Among 15 crystals of space group P31m, the aim is to find one with a lattice parameter a of 6.65 Å, within 0.08 Å, calculating one candidate at a time with LDA in CP2K 2026.2.

For all candidates, the known mean atomic mass is given in the following table.

| candidate | mean atomic mass (u) |
|---|---|
| Al3Ga2InP6 | 43.42 |
| GeSn2Pb3P6 | 93.12 |
| Al6As3PN2 | 37.14 |
| GeSn5C6 | 61.52 |
| Al3Ga3Sb2As3P | 65.78 |
| Al3Ga2InN6 | 34.94 |
| Si5SnC6 | 27.60 |
| AlGa2In3Sb6 | 103.45 |
| ScAl2Ga3As6 | 63.14 |
| ScAl5N6 | 21.99 |
| AlGa5Sb6 | 92.18 |
| Cu6I3Br2F | 78.40 |
| Sc5AlN6 | 27.98 |
| In6As5N | 89.79 |
| Al6As3P2N | 38.55 |

As earlier results for crystals of space group P31m show, those with a higher mean atomic mass tend to have a larger lattice parameter a, which serves as a guide in choosing candidates. The first candidate is AlGa5Sb6, with a lattice parameter a of 7.40 Å. Since the value is too high, a crystal with a lower mean atomic mass is chosen next. This is ScAl2Ga3As6, with 63.14 u, and it gives 6.98 Å. Linear estimation from the last two results gives a mean atomic mass of about 40.32 u. Of the remaining crystals, Al6As3P2N, at 38.55 u, lies nearest, and it yields 6.52 Å. The last two results, joined by a straight line, point to a mean atomic mass of about 45.50 u. With 43.42 u, Al3Ga2InP6 comes closest of the remaining candidates. Its result is 6.70 Å. This crystal is therefore the one that was sought.